# Which of the films that contain antimony has the wanted ionisation energy

This entry records a search among 15 films that contain antimony for an ionisation energy of 5.3 eV, within 0.1 eV. I run LDA in SIESTA 5.4.2 for one candidate at a time. The crystal structures were relaxed beforehand with PBE, not with the method used here. From earlier calculations I already have the band gap for every candidate, listed below.

| candidate | crystal structure | film | band gap (eV) |
|---|---|---|---|
| BaMg2Sb2(10-11) | P-3m1 | 11.2 Å | 0.839 |
| Al4GaSb5(11-20) | R3m | 4.4 Å | 1.413 |
| Al2GaSb3(11-20) | P3m1 | 4.4 Å | 1.334 |
| Al6SbAs4P(010) | Cm | 12.3 Å | 0.855 |
| ZnCdSb4(110) | F222 | 4.6 Å | 0.235 |
| Ga3SbAs2(010) | Imm2 | 18.8 Å | 0.298 |
| InSb(11-20) | wurtzite | 4.7 Å | 1.421 |
| Al2InSb2As(11-20) | P3m1 | 4.4 Å | 1.504 |
| Ga2SbAs(11-20) | R3m | 6.4 Å | 0.180 |
| SrTiNi2Sb2(11-20) | R3m | 4.3 Å | 0.383 |
| AlGaSbP(11-20) | R3m | 8.3 Å | 0.938 |
| Al2InSb3(11-20) | P3m1 | 9.0 Å | 0.852 |
| Al2Ga3Sb2As3(100) | I-4m2 | 8.4 Å | 0.717 |
| Ga3InSb4(11-20) | R3m | 11.2 Å | 0.441 |
| AlGaInSb3(11-20) | P3m1 | 9.0 Å | 0.769 |

I rely on a trend seen in earlier results for films that contain antimony: those with a larger band gap mostly have a higher ionisation energy. For ZnCdSb4(110), the first candidate, I get 4.2 eV. Too low, so I move to a larger band gap and pick Al2GaSb3(11-20) (1.334 eV). The result is 5.1 eV. That is too low, so I take a crystal with a larger band gap: Al2InSb2As(11-20), with 1.504 eV. It gives 5.2 eV. That matches the target of 5.3 eV, so the search ends here after three runs.